Searching crystals that contain oxygen for a wanted longitudinal speed of sound

The task is to find, among 13 crystals that contain oxygen, a crystal whose longitudinal speed of sound is 6.12 km/s within 0.09 km/s. The calculations use SevenNet-l3i5 in SevenNet 0.13.0. They are done one candidate at a time.

Earlier calculations give the volume per atom of each candidate. The table lists these values.

| candidate | volume per atom (Å³) |
|---|---|
| NbPbO3 (cubic perovskite) | 13.95 |
| Ca5Se4O (I4/mmm) | 24.43 |
| Ba3HfTi2O9 (P-3m1) | 13.68 |
| ZrHfSiGeO8 (P2) | 10.36 |
| NbBiO5 (Cc) | 13.54 |
| HfGe2SnO8 (P-1) | 11.16 |
| K2TaSbO6 (Fm-3m) | 12.98 |
| Sr2RuSnO6 (C2/m) | 13.27 |
| Mg2ZnCd3O6 (Cm) | 14.51 |
| BaYO3 (Imma) | 17.38 |
| Ca4ZrO6 (R-3c) | 14.21 |
| Zr3Hf3O2 (P321) | 17.93 |
| Mg4ZnCd2O7 (Cm) | 10.99 |

Earlier results for crystals that contain oxygen show a trend. Those with a larger volume per atom mostly have a lower longitudinal speed of sound. We use this to guide the choice.

We start with Mg2ZnCd3O6. The result is 5.28 km/s.

The last result is too low. So the next candidate has a smaller volume per atom: Mg4ZnCd2O7, at 10.99 Å³. It gives 6.59 km/s.

Linear estimate from the last two results: volume per atom about 12.25 Å³. Closest remaining candidate K2TaSbO6 (12.98 Å³) gives 7.31 km/s.

The rule of thumb does not hold for K2TaSbO6. Its result moved away from the target. Clearly, the volume per atom is not the only factor. We are above the target. We pick a crystal with a larger volume per atom. That is Ca4ZrO6, with 14.21 Å³, and it gives 6.09 km/s.

That crystal meets the target of 6.12 km/s. The search ends after four runs.